**The biaxial strain in the (001) plane at which SrVBi2 (I4/mmm) reaches a target maximum atomic spin moment**

Which biaxial strain in the (001) plane gives SrVBi2 (I4/mmm) a maximum atomic spin moment of 2.499 μB, within 0.004 μB? We address this with PBEsol calculations in VASP 6.6.1. Calculations are available only at -1.5, -1, -0.5 and 0 %.

We begin with 0 %, which gives 2.523 μB. A value that is too high results from the first, extreme setting. Only the settings on one side stay in play. -1 % follows and gives 2.472 μB. The last two runs define a straight line. This line meets the target at about -0.47 %. We use -0.5 %, the nearest available setting, and obtain 2.501 μB. The target, 2.499 μB, is thus met within the tolerance. In total the search took three runs.

A complete list of runs, in order of execution, follows.

```
strain (%),max. spin moment of an atom (μB)
0,2.523
-1,2.472
-0.5,2.501
```